Of 12 crystals that contain palladium, one is sought whose shear modulus is 65.7 GPa, within 2.0 GPa. Runs use SevenNet-l3i5 in SevenNet 0.13.0, one candidate after another. Each candidate has a known formation energy from earlier calculations. They are as follows.

<table>
<tr><th>candidate</th><th>structure</th><th>formation energy (eV/atom)</th></tr>
<tr><td>V6FePd</td><td>Pm-3</td><td>-0.1507</td></tr>
<tr><td>Cu4Au3PdSn4</td><td>Amm2</td><td>-0.1454</td></tr>
<tr><td>Pd3Bi2Se2</td><td>R-3m</td><td>-0.3263</td></tr>
<tr><td>GdPdRuSi2</td><td>I-4m2</td><td>-0.8848</td></tr>
<tr><td>Cu5PdSn2</td><td>Pmm2</td><td>-0.1070</td></tr>
<tr><td>NiPd2Si6</td><td>Immm</td><td>-0.2865</td></tr>
<tr><td>FeCoNiPd</td><td>P2/m</td><td>0.0437</td></tr>
<tr><td>Fe2Pd3Pt3</td><td>Fmm2</td><td>-0.1084</td></tr>
<tr><td>CaLaPd4As4</td><td>C2/m</td><td>-0.8389</td></tr>
<tr><td>NiPd</td><td>Imma</td><td>0.0461</td></tr>
<tr><td>NiPdPt2Ge4</td><td>Pm</td><td>-0.4469</td></tr>
<tr><td>MnFeNiPd</td><td>Pmmm</td><td>-0.0469</td></tr>
</table>

Among crystals that contain palladium, a higher formation energy has mostly gone with a higher shear modulus in earlier results. The search uses this as a guide, within crystals that contain palladium.

First candidate: NiPdPt2Ge4. It gives 28.3 GPa. Below the target, so the search moves to a higher formation energy. FeCoNiPd, with 0.0437 eV/atom, gives 66.0 GPa. This crystal is the one sought. The search is complete after two runs.